**Crystals of space group R3m that contain tin with a desired volume per atom**

Among 9 crystals of space group R3m that contain tin, we seek one with a volume per atom of 23.16 Å³ ± 0.20 Å³, computing candidates in turn with LDA using CP2K. The mean atomic mass, already known, is listed for each candidate:

| candidate | mean atomic mass (u) |
|---|---|
| CdSnSb2 | 118.66 |
| GeSn3C6 | 50.08 |
| Si7Sn3 | 55.27 |
| SnAs2Te2Se2 | 97.39 |
| SiGe2Sn | 73.01 |
| SnSb2Te2Se2 | 110.77 |
| CdSnP2 | 73.27 |
| CdSnAs2 | 95.24 |
| Si9Sn7 | 67.73 |

Earlier results show that crystals of space group R3m that contain tin with a higher mean atomic mass mostly have a larger volume per atom. The selection follows this trend.

The calculation begins with GeSn3C6 and yields 12.43 Å³.

Since the value lies below the target, we turn to CdSnAs2, whose mean atomic mass is higher at 95.24 u. It gives 27.42 Å³.

The value is too high. CdSnP2, with a lower mean atomic mass (73.27 u), gives 24.66 Å³.

A linear estimate places the target near a mean atomic mass of 61.33 u. The closest remaining candidate, Si7Sn3 at 55.27 u, yields 23.25 Å³.

The search stops here: this is the crystal sought.